Searching crystals that contain silicon for a given Fermi velocity

The search covers 8 crystals that contain silicon. Goal: a Fermi velocity of 8.004 ×10⁵ m/s, within 0.200 ×10⁵ m/s. Each candidate is run separately with BEEF-vdW in VASP. Known in advance, the mean atomic mass of each candidate is listed below:

```
candidate          mean atomic mass (u)
SiTe2 (CdI2 type)                  94.4
Fe2CoSi (F-43m)                    49.7
NiSi (rock salt)                   43.4
La2ZnSi (Amm2)                     92.8
La2SiGe (Amm2)                     94.6
La2InSi (Amm2)                    105.2
La2AlSi (Amm2)                     83.2
NiSi (P6_3/mmc)                    43.4
```

Earlier results for crystals that contain silicon show that a higher mean atomic mass mostly goes with a lower Fermi velocity. This guides the choice. A first run on SiTe2 returns a Fermi velocity of 5.133 ×10⁵ m/s. Below target, so Fe2CoSi is chosen for its lower mean atomic mass of 49.7 u. It yields 4.065 ×10⁵ m/s. Mean atomic mass pointed one way, but the result for Fe2CoSi went the other. The rule of thumb has limits. To bring the value up, the next candidate has a lower mean atomic mass: NiSi (rock salt) (43.4 u). It returns 8.044 ×10⁵ m/s. The search ends here, after three runs. This crystal is the one sought.